At which biaxial strain in the (001) plane does the mean nearest-neighbour distance of ScGaIn4N6 (C2/m) come to 2.2403 Å, give or take 0.0020 Å? We answer this with PBEsol runs in VASP. The available settings are limited to -2.4, -1.6, -0.8 and 0 %, and the answer must be sought among these.

We started at -0.8 % and got 2.2294 Å.

0 % is the next setting to try, since the current value is too low and stretching a crystal usually moves its atoms apart. It comes out at 2.2411 Å.

This falls within the tolerance of the target, and the search ends after two runs.

By interpolation between runs, 2.2403 Å exactly would sit at about -0.055 %.